The task: among 10 crystals of space group P422, find one with a formation energy of -2.32 eV/atom, give or take 0.09 eV/atom. Each candidate is calculated separately with PBEsol, using Quantum ESPRESSO.

We start from the volume per atom of the candidates, which earlier calculations provide:

```
candidate   volume per atom (Å³)
CsK3Ag4F12                 16.29
Nb8Ni2SiSn                 16.47
TaNbSe8                    22.02
ZrMoTe8                    28.79
LiAuRh2Pb8                 22.69
HfNbGe2O8                   9.96
TaNbTe8                    28.79
HfTi2NbO8                  10.11
Cs3KAg4F12                 16.89
In8NiCuAg2                 20.12
```

Earlier results for crystals of space group P422 show that those with a larger volume per atom mostly have a higher formation energy. We use this to guide the choice.

We start with TaNbTe8, which gives -0.29 eV/atom.

Since the result exceeds the target, the next candidate has a smaller volume per atom. This is Nb8Ni2SiSn (16.47 Å³), which gives -0.20 eV/atom.

Contrary to what we expected, Nb8Ni2SiSn is further from the target. Clearly, more than the volume per atom matters. Since the result exceeds the target, the next candidate has a smaller volume per atom. This is HfNbGe2O8 (9.96 Å³), which gives -2.37 eV/atom.

That matches the target of -2.32 eV/atom, so the search ends with this crystal.